At which biaxial strain in the (0001) plane does SiC (P6_3mc) have a density of 3.230 g/cm³, within 0.008 g/cm³? This is determined with PBE calculations in VASP. The answer must come from runs at -1, 0, +1 and +2 %, since these are the only settings that can be computed.

The search begins at 0 %, with a result of 3.172 g/cm³. The current value is too low, and stretching a crystal usually lowers its density. The search therefore moves to -1 %. The result there is 3.230 g/cm³. This is close enough to 3.230 g/cm³. The search is complete.